For CaLi2GeO4 (I-42m), the task is to find the biaxial strain in the (001) plane at which the band gap comes to 4.30 eV, give or take 0.01 eV. The runs were done with PBEsol in VASP. Since the calculations can only be done at -1.5, -1, -0.5 and 0 %, the question really comes down to which of these settings gets closest.

I started at −1.5 %, which gives 4.34 eV.

Starting at an extreme setting has a useful consequence here: the value was too high, so every remaining candidate lies on the same side. The next run used −0.5 % and returned 4.26 eV.

A linear estimate from the last two runs suggests −1.00 %. I ran the nearest available setting, −1 %, and got 4.30 eV.

Since this is within the tolerance, the search is finished, with three runs in total.